Using LDA in GPAW, we went through 10 crystals that contain silver one candidate at a time, looking for one with a bulk modulus of 102 GPa, within 3 GPa.

Earlier calculations give the formation energy for every candidate, as summarised in the following table.

| candidate | formation energy (eV/atom) |
|---|---|
| MgZnAg2 (Heusler) | -0.1835 |
| TaAg3 (Cu3Au type) | 0.6181 |
| Al2CuAgS4 (I-4) | -0.8828 |
| InAg3 (Cu3Au type) | -0.0602 |
| ZrZnAg2 (Heusler) | -0.1469 |
| ScAg (CsCl type) | -0.3334 |
| HfInAg2 (Heusler) | -0.1321 |
| LiMgAgSn (F-43m) | -0.3182 |
| Ag3Sn (Cu3Au type) | -0.0192 |
| BaAgAs (P-6m2) | -0.7899 |

Earlier results for crystals that contain silver show that those with a higher formation energy mostly have a higher bulk modulus, and we use this to guide the choice among them. First in line is HfInAg2. Its bulk modulus is 138 GPa. This is too high, so we turn to a crystal with a lower formation energy: BaAgAs, whose formation energy is -0.7899 eV/atom. It gives 59 GPa. From a linear estimate based on the last two results, the target corresponds to a formation energy near -0.4319 eV/atom. The closest remaining candidate is ScAg (-0.3334 eV/atom), which yields 102 GPa. This is close enough to 102 GPa to satisfy the tolerance, and we take this crystal as the result.